Using Quantum ESPRESSO with r2SCAN, I determine which of 17 crystals that contain mercury has a band gap of 1.063 eV, to within 0.080 eV, by calculating one candidate after another. The geometries had been relaxed with PBEsol before I ran these calculations.

Known beforehand is the mean atomic mass of each candidate, as listed here:

| candidate | mean atomic mass (u) |
|---|---|
| TiMnHg2 (P4/mmm) | 126.0 |
| ZnHgS2 (P2) | 82.5 |
| Cd4HgS5 (P3m1) | 81.1 |
| MgZnHgS3 (P3m1) | 64.4 |
| CsRbMnHgF6 (P4/nmm) | 58.8 |
| MgHg3S4 (Pm) | 94.3 |
| Cs2CdHgBr6 (P-3m1) | 105.8 |
| HgO (wurtzite) | 108.3 |
| Hg3NF3 (Pm-3m) | 96.1 |
| MgCdHgS3 (P3m1) | 72.2 |
| KHg (P-1) | 119.8 |
| CsHgBr3 (P6_3mc) | 114.6 |
| CdHgPBr (Pmm2) | 106.0 |
| Zr3Hg (Pm-3n) | 118.6 |
| Ba3Ca3Hg4 (Amm2) | 133.5 |
| ZnHgS2 (P3m1) | 82.5 |
| MgBeHgS3 (P3m1) | 55.0 |

Earlier results for crystals that contain mercury show that those with a higher mean atomic mass mostly have a smaller band gap. I use this to guide the choice of the next candidate.

I begin with CsRbMnHgF6 and obtain a band gap of 1.239 eV.

With the result above the target, I go to a higher mean atomic mass and calculate MgCdHgS3 (72.2 u). It gives 1.016 eV.

That matches the target of 1.063 eV within the tolerance, and I stop after two runs.